# Tuning Si2Ge2SnC (P3m1) to a chosen mean nearest-neighbour distance by varying the biaxial strain in the (0001) plane

Using the unnamed code with PBEsol, we search for the biaxial strain in the (0001) plane at which Si2Ge2SnC (P3m1) has a mean nearest-neighbour distance of 2.178 Å, to within 0.002 Å. Runs can be done at -2, -1, 0, +1 and +2 %, but not at any setting in between or beyond.

A first calculation at 0 % yields 2.189 Å. So far the value is too high. Since stretching a crystal usually moves its atoms apart, the next setting to try is -2 %, which gives 2.168 Å. A straight line through the last two runs reaches the target at about -1.0 %. The nearest available setting is -1 %, which gives 2.178 Å. That meets the target of 2.178 Å. The search is complete after three runs.